# Adjusting the pressure to set the lattice parameter b of Al4Sb2AsP (Pm)

At which pressure does the lattice parameter b of Al4Sb2AsP (Pm) reach 4.06 Å, within 0.01 Å? We answer this with CHGNet 0.3.0 calculations in the chgnet package. We can run calculations at 0, 1.5, 3 and 4.5 GPa, and at no other settings.

We start at 0 GPa, which gives 4.09 Å.

So far the value is too high. Since pressure usually shortens the lattice parameters, the next run moves to the side that this points to, with 1.5 GPa, and gives 4.05 Å. With the result inside the tolerance around the target of 4.06 Å, the search is complete.